A search among point defects in crystals that contain titanium for a chosen defect formation energy

Which of 12 point defects in crystals that contain titanium has a defect formation energy of 7.6 eV, within 0.2 eV? To find out, I calculated the defect formation energy of the candidates one at a time with PBE in GPAW. The following table gives the maximum shift of a host atom of the candidates, taken from earlier calculations.

```
candidate	crystal structure	defect	max. shift of a host atom (Å)
TiNiSn	half-Heusler	Ni vacancy, cell of 23 atoms	0.08
TiWC	P3m1	W interstitial, cell of 28 atoms	0.32
ZrTiPb2O6	Amm2	O vacancy (next to 2 Ti), cell of 29 atoms	0.25
Ti2SnC	P6_3/mmc	Ti-on-Sn antisite, cell of 32 atoms	0.04
TiPtGe	half-Heusler	Pt vacancy, cell of 23 atoms	0.20
TiTaNbC3	P3m1	Ti-on-Nb antisite, cell of 24 atoms	0.02
TiAl	P4/mmm	Ti-on-Al antisite, cell of 32 atoms	0.03
La2TiBiO6	R3	La vacancy (site 2 of 2), cell of 29 atoms	1.44
TiTaC2	P4/mmm	Ta-on-Ti antisite, cell of 32 atoms	0.02
TiCrCN	R3m	C vacancy, cell of 27 atoms	0.18
TiCu	WC type	Cu vacancy, cell of 35 atoms	0.21
TiSiC2	R3m	C-on-Si antisite, cell of 28 atoms	0.25
```

Among point defects in crystals that contain titanium, a larger maximum shift of a host atom has mostly gone together with a higher defect formation energy in earlier results, and this guided the search.

The first calculation, for the Cu vacancy in TiCu, gave 1.1 eV.

To bring the value up, the next crystal needed a larger maximum shift of a host atom. I took the W interstitial in TiWC, with 0.32 Å, and the result was 7.5 eV.

This is the crystal I was looking for, so the search ends here.